A crystal with a set mean nearest-neighbour distance, sought among crystals that contain antimony

Sought: which of 15 crystals that contain antimony has a mean nearest-neighbour distance of 1.966 Å, within 0.020 Å. The mean nearest-neighbour distance is calculated with r2SCAN in VASP, one candidate at a time. Known in advance for all candidates is the mean atomic mass, given in the following table.

| candidate | structure | mean atomic mass (u) |
|---|---|---|
| Ga2SbAs2P | Imm2 | 74 |
| GaB3Sb4 | Amm2 | 74 |
| Ga5Sb3As2 | R3m | 86 |
| BaSbO3 | C2/m | 61 |
| In3AgSbAsSe2 | Pmm2 | 101 |
| PdSb4 | Ccce | 119 |
| AlGa2Sb3 | Pm | 89 |
| AlGa2Sb3 | Cm | 89 |
| Al3InSbN3 | Pm | 45 |
| Al2GaSb3 | I-4m2 | 81 |
| In2Ni3Sb2 | C2/m | 93 |
| AlGa4Sb4As | Cm | 87 |
| Ni7Sb | Fm-3m | 67 |
| HgSb3 | I4/mmm | 141 |
| BiSbSe4 | Cmcm | 108 |

Previous results for crystals that contain antimony indicate that a higher mean atomic mass mostly comes with a larger mean nearest-neighbour distance. Candidates were chosen with this in mind.

A first calculation, for Ga2SbAs2P, gives 2.473 Å. The value lies above the target. A lower mean atomic mass is therefore sought, and Al3InSbN3, at 45 u, gives 1.979 Å. The target of 1.966 Å is met by this crystal. The search is complete after two runs.